Which of 11 crystals of space group I-42m has a band gap of 5.18 eV, within 0.20 eV? Candidates are calculated one after another with r2SCAN+SOC in the unnamed plane-wave code. The table lists the volume per atom for each candidate, known from earlier calculations.

| candidate | volume per atom (Å³) |
|---|---|
| Th4AsP3Te4 | 26.889 |
| Cu3SbS4 | 19.355 |
| CdAg2SiTe4 | 31.591 |
| ZrHf3O8 | 11.141 |
| Na3VO4 | 14.720 |
| CdAg2GeTe4 | 32.315 |
| Cu2ZnSnSe4 | 23.099 |
| Hf3SnO8 | 11.209 |
| HfZnCu2Se4 | 22.915 |
| CdAg2SnTe4 | 34.005 |
| Mg2GaAgTe4 | 32.278 |

For crystals of space group I-42m, earlier results show that the band gap is mostly smaller where the volume per atom is larger. This rule guides which candidate comes next.

A first calculation, for CdAg2SiTe4, yields 0.45 eV.

The value is below the target. A candidate with a smaller volume per atom, Hf3SnO8 at 11.209 Å³, gives 4.46 eV.

With the result too low, ZrHf3O8 is chosen for its smaller volume per atom of 11.141 Å³. It returns 5.04 eV.

This crystal matches the target of 5.18 eV and is the one that was looked for. The search ends after three runs.